So for Si2GeO6 (C2), we're looking for the biaxial strain in the (001) plane where the strain normal to the plane comes out at −0.147 %, within 0.010 %. The runs are rigid-ion Morse, done in LAMMPS 22 Jul 2025. Runs are possible at -1, -0.5, +0.5 and +1 %. That's the full list.

Let's begin at −0.5 %. We get 0.065 %. The last value was too high. We know a crystal that is stretched in a plane usually gets thinner across it. That tells us the side to search. +1 % is next, and it gives −0.144 %. That is inside the tolerance. We end the search after two runs.